## Identification of a crystal of prescribed effective hole mass among crystals that contain germanium

The task is to find, among 12 crystals that contain germanium, one whose effective hole mass equals 1.373 mₑ within 0.100 mₑ. Each candidate is calculated in turn with VASP 6.6.1 at the r2SCAN level. The band gap of each candidate is known from earlier calculations and is listed in the following table.

| candidate | structure | band gap (eV) |
|---|---|---|
| Be2GeSnP4 | I-4 | 1.2 |
| CdCu2GeSe2S2 | C2 | 0.4 |
| GeO2 | P4_12_12 | 4.1 |
| ZrHfSiGeO8 | I-4m2 | 5.4 |
| SiGeSn2O8 | Pmmn | 2.5 |
| Si6Ge5Sn | P3m1 | 0.3 |
| HfGeSn2N4 | Cm | 1.5 |
| ZrSi3GeSnN8 | R3m | 1.4 |
| GeS2 | P4_12_12 | 2.1 |
| ZrHfGe2O8 | Pm | 4.5 |
| SiGeO4 | C222_1 | 5.1 |
| Ge3SnO7 | C2 | 1.7 |

The choice is guided by earlier results for crystals that contain germanium, in which the effective hole mass is mostly larger where the band gap is larger.

The search is begun with SiGeO4, for which 2.578 mₑ is obtained. Too high a value calls for a smaller band gap, and GeS2, with 2.1 eV, is calculated next, yielding 0.859 mₑ. By a straight line through the last two points, the target lies near a band gap of 3.0 eV. SiGeSn2O8, with 2.5 eV, comes closest and gives 1.427 mₑ. The target, 1.373 mₑ, is met by this crystal, which is therefore the one sought.